Which share of Zn replaced by Cd puts the density of Mg2Zn4Se5S (P3m1) at 4.732 g/cm³, allowing 0.020 g/cm³ either way? Runs with r2SCAN+rVV10 in the unnamed plane-wave code provide the answer. The calculations could be run only at 0, 25, 50, 75 and 100 %.

A first run at 50 % returns 4.600 g/cm³. So far the value is too low. To learn which way to move, we also run at 25 %. That gives 4.520 g/cm³. The last two runs define a straight line. It hits the target at roughly 91 %. At 100 %, the nearest setting, the value is 4.734 g/cm³. It lies within the tolerance of the target. No further run is needed.

The runs are gathered in the table that follows. Their order matches the order in which they were made.

```
share replaced (%),density (g/cm³)
50,4.600
25,4.520
100,4.734
```